The search covers 9 crystals that contain arsenic, with the goal of a volume per atom of 21.7 Å³ within 0.6 Å³. One candidate at a time is calculated with PBE+D3(BJ), run in VASP.

The mean atomic mass of each candidate is known beforehand and appears in the table below.

| candidate | structure | mean atomic mass (u) |
|---|---|---|
| Nb2SbAsO8 | Pm | 42.5 |
| AsPSe3 | C2/m | 68.6 |
| Al3B4AsN8 | Pmm2 | 19.4 |
| Ga2SbAs | R3m | 84.0 |
| Mg6SbAsP2 | C2/m | 40.4 |
| InBAsN | Cm | 53.6 |
| LiAsO2 | P4mm | 28.5 |
| Sb3AsTe4Se2 | Pm | 110.9 |
| PtAs2 | P-3m1 | 115.0 |

Among crystals that contain arsenic, a higher mean atomic mass has mostly gone together with a larger volume per atom in earlier results, and the search uses this as a guide. The first candidate is Nb2SbAsO8, and its volume per atom comes out as 15.1 Å³. The value is below the target. The next candidate therefore has a higher mean atomic mass: Ga2SbAs, at 84.0 u, gives 25.8 Å³. Joining the last two results with a straight line points to a mean atomic mass of about 68.1 u. Among those still untried, AsPSe3 (68.6 u) is nearest, and its result is 21.8 Å³. The result falls within the tolerance, so this crystal is the one sought, found after three runs.